We look among 14 crystals that contain tin for one with a minimum direct gap of 0.715 eV, within 0.050 eV. The minimum direct gap is calculated for one candidate at a time, with PBE+D3(BJ) in GPAW. Earlier calculations give the mean nearest-neighbour distance of each candidate:

| candidate | mean nearest-neighbour distance (Å) |
|---|---|
| GeSn3Se4S4 (P3m1) | 2.565 |
| ZrHfSnS6 (P3m1) | 2.558 |
| SiSn3S8 (C2/m) | 2.441 |
| TiSn3Se4S4 (P3m1) | 2.599 |
| PtSn2Se4S2 (Cm) | 2.550 |
| Zr2Hf2SnS10 (P-3m1) | 2.554 |
| Sn2Se3S (Cm) | 2.662 |
| SnPbS4 (P3m1) | 2.635 |
| HfSn2Se2S4 (Cm) | 2.594 |
| Zn4SiSnO8 (F-43m) | 1.892 |
| MgSn3O4 (I4mm) | 2.087 |
| SnH4 (Pban) | 1.717 |
| MgSn2O3 (Cmm2) | 2.073 |
| ZrSn4Se2S8 (P3m1) | 2.597 |

In earlier results for crystals that contain tin, a smaller minimum direct gap mostly comes with a larger mean nearest-neighbour distance. Candidates are chosen with this in mind. The search begins with SnH4, which gives 4.932 eV. This is too high, so a crystal with a larger mean nearest-neighbour distance is next: SnPbS4, with 2.635 Å. It gives 0.703 eV. It meets the target within the tolerance. The search ends after two runs.